Finding a crystal with the required substitution energy among chlorine-doped crystals

Problem: which of the 14 chlorine-doped crystals has a substitution energy of 1.708 eV, to within 0.200 eV? The substitution energy is calculated with PBE in VASP, one candidate at a time.

The candidates and their distances to the site's neighbours, as found in earlier calculations, are given in the table.

| candidate | crystal structure | defect | mean distance to neighbours (Å) |
|---|---|---|---|
| Mg2Zn3O5 | C2/m | Cl-doped, cell of 30 atoms | 2.44 |
| Hf2S | P6_3/mmc | Cl-doped, cell of 24 atoms | 2.69 |
| ZrMoN2 | P-6m2 | Cl-doped, cell of 36 atoms | 2.59 |
| Nb2WCN2 | P3m1 | Cl-doped, cell of 24 atoms | 2.34 |
| Ba2TiSnO6 | P4mm | Cl-doped, cell of 40 atoms | 2.48 |
| AgBiS | Pnma | Cl-doped, cell of 24 atoms | 3.11 |
| Li5CuSO2 | P4/mmm | Cl-doped, cell of 36 atoms | 2.77 |
| SnPbSeS | Pmm2 | Cl-doped, cell of 32 atoms | 3.14 |
| MgZn2HgS4 | P3m1 | Cl-doped, cell of 32 atoms | 2.74 |
| Pd3PtTe4Se4 | P3m1 | Cl-doped, cell of 36 atoms | 2.72 |
| TaNb3O8 | Cmmm | Cl-doped, cell of 24 atoms | 2.52 |
| La3GaBr3 | Pm-3m | Cl-doped, cell of 28 atoms | 3.00 |
| K2S | antifluorite | Cl-doped, cell of 24 atoms | 3.42 |
| La2O3 | P-3m1 | Cl-doped, cell of 30 atoms | 2.76 |

Earlier results suggest that, for chlorine-doped crystals, a larger distance to the site's neighbours usually comes with a lower substitution energy, so we choose accordingly.

Starting with Cl-doped Li5CuSO2, the calculated substitution energy is 0.684 eV. Too low. We therefore take Cl-doped ZrMoN2, whose distance to the site's neighbours is smaller (2.59 Å), and obtain 3.372 eV. The linear estimate for the distance to the site's neighbours is about 2.70 Å. The nearest candidate left is Cl-doped Hf2S (2.69 Å), giving 1.775 eV. This is the crystal we were looking for, so the search ends here.